Which of the crystals that contain calcium has the density we need

The question was which of 16 crystals that contain calcium has a density of 5.193 g/cm³, to within 0.200 g/cm³. I calculated the density for one candidate at a time with PBE in VASP. For guidance, the table below gives the known mean atomic mass of each candidate.

| candidate | structure | mean atomic mass (u) |
|---|---|---|
| CaMg4Hf | P-6m2 | 53 |
| CaMg10Cd | P6/mmm | 33 |
| CaZnPt2F12 | P-1 | 45 |
| Ca2GaAuO4 | P4/mmm | 51 |
| Ca4Li2PbBi | R-3m | 74 |
| BaCaZr2O6 | Cmcm | 46 |
| CaYAl8 | Cmmm | 34 |
| CaSnF6 | R-3 | 34 |
| BaCaAl4Si2Pb2 | P3m1 | 76 |
| CaLaAl8 | Cmmm | 39 |
| SrCaF4 | R-3m | 34 |
| Ba2CaZr3O9 | Amm2 | 49 |
| Ca4Nb2O9 | P-3m1 | 33 |
| CaPb2 | P6_3/mmc | 151 |
| CaPb3 | Cu3Au type | 165 |
| CaAlSiH | P3m1 | 24 |

Among crystals that contain calcium, a higher mean atomic mass usually goes with a higher density, at least in earlier results. That steered which candidates I picked.

I started with Ca2GaAuO4, which came out at 6.207 g/cm³. With the result too high, I turned to CaMg10Cd, which has a lower mean atomic mass (33 u), and obtained 2.092 g/cm³. A linear estimate from the last two points suggests a mean atomic mass of roughly 47 u. The closest remaining candidate is BaCaZr2O6 at 46 u, which gave 5.316 g/cm³. This crystal fits the target, so no further candidates needed checking.